At what share of O replaced by F does the distance to the site's neighbours of Mg4ZnO5 (C2/m) come to 2.2512 Å within 0.0030 Å? I determined this with PBEsol calculations in VASP. The available runs cover 0, 6.67, 10 and 20 % and nothing in between.

The first run, at 0 %, gives 2.1121 Å. My first run used a setting at one end of the available range, and the value came out too low. That left only the settings on one side. I ran 10 % next, and it gave 2.2510 Å. That is within the tolerance, so I ended the search here after two runs.